## Selecting from crystals of space group Pm that contain selenium by maximum zone-centre phonon frequency without LO shift

The question here is which of the 10 crystals of space group Pm that contain selenium comes to a maximum zone-centre phonon frequency without LO shift of 307.72 cm⁻¹, to within 8.00 cm⁻¹. Calculations are done one candidate at a time, with PBEsol in VASP. Values of volume per atom from earlier calculations are listed for every candidate below.

```json
[
  {"candidate": "Zn3CdSeS3", "volume per atom (Å³)": 21.326},
  {"candidate": "Mg2ZnCdSe4", "volume per atom (Å³)": 25.669},
  {"candidate": "In4SeS3", "volume per atom (Å³)": 23.740},
  {"candidate": "GeSnSe2", "volume per atom (Å³)": 24.782},
  {"candidate": "MgZn2CdSe4", "volume per atom (Å³)": 24.726},
  {"candidate": "Cd4TeSe2S", "volume per atom (Å³)": 28.706},
  {"candidate": "Cd3HgSeS3", "volume per atom (Å³)": 25.810},
  {"candidate": "Pb4SeS3", "volume per atom (Å³)": 26.469},
  {"candidate": "Cd4Te2SeS", "volume per atom (Å³)": 30.225},
  {"candidate": "Al4SeS3", "volume per atom (Å³)": 23.453}
]
```

Earlier work on crystals of space group Pm that contain selenium suggests that their volumes per atom and maximum zone-centre phonon frequencies without LO shift mostly move in opposite directions, a larger volume per atom going with a lower maximum zone-centre phonon frequency without LO shift. That guided the selection here. A first calculation for Cd3HgSeS3 returns 287.10 cm⁻¹. The value is below the target, so GeSnSe2 is chosen for its smaller volume per atom of 24.782 Å³. Its result is 137.41 cm⁻¹. Against expectation, GeSnSe2 took the result away from the target. Clearly more than volume per atom is involved. The search proceeds with the remaining candidates. As the result falls short of the target, the next candidate has a smaller volume per atom. Zn3CdSeS3 (21.326 Å³) yields 329.57 cm⁻¹. The value is above the target, so In4SeS3 is chosen for its larger volume per atom of 23.740 Å³. Its result is 307.48 cm⁻¹. That matches 307.72 cm⁻¹ closely enough, so the search stops after four runs.